The aim was to find the biaxial strain in the (0001) plane at which the effective electron mass of W3MoSe4S4 (P3m1) reached 0.528 mₑ, within 0.006 mₑ. This was done with PBEsol calculations in VASP 6.6.1. Relaxation of the crystal structures had been carried out beforehand with PBE+D3(BJ). Runs could be performed only at -3, -2, -1 and 0 %.

Starting at -3 %, the first result was 0.414 mₑ.
Since the first run was at the limit of the range and gave too low a value, every remaining candidate lay on one side of it. The following run used -2 % and returned 0.446 mₑ.
A linear estimate from the last two runs put the target at about +0.6 %, so the next run was made at the nearest available setting, 0 %. It gave 0.530 mₑ.
The search was therefore finished, having reached 0.528 mₑ within the tolerance.